Which of 14 crystals that contain germanium has a density of 13.1 g/cm³, within 0.4 g/cm³? The density is calculated for one candidate at a time with PBE in CP2K.

Each candidate's mean atomic mass is available beforehand and is shown below.

```
candidate,structure,mean atomic mass (u)
SiGeSnS6,P2,45.75
Si2Ge2PbC,Cm,70.11
Ge5Pb3,Cm,123.09
ZnGeAs2,R3m,71.96
TaWGe2,P4/mmm,127.51
Ni3Ge,Cu3Au type,62.18
TiSiGe,F222,49.53
LaMn2Ge2,I4/mmm,78.81
Si3GeP4SeO,P1,37.58
Ni2SiGe,Pmc2_1,54.53
WGe,WC type,128.24
ZnGeAsP,I2_12_12_1,60.98
CoPdSiGe,Pmm2,66.52
SiGe3,P6_3mc,61.49
```

The choice of the next candidate follows a tendency seen in earlier results for crystals that contain germanium, where a higher mean atomic mass mostly goes with a higher density.

1. The search begins with LaMn2Ge2. Its density is 7.0 g/cm³.
2. Because this is too low, the search moves to WGe, a crystal with a higher mean atomic mass of 128.24 u. Its result is 13.2 g/cm³.

With this result, the crystal sought has been found, after two runs in total.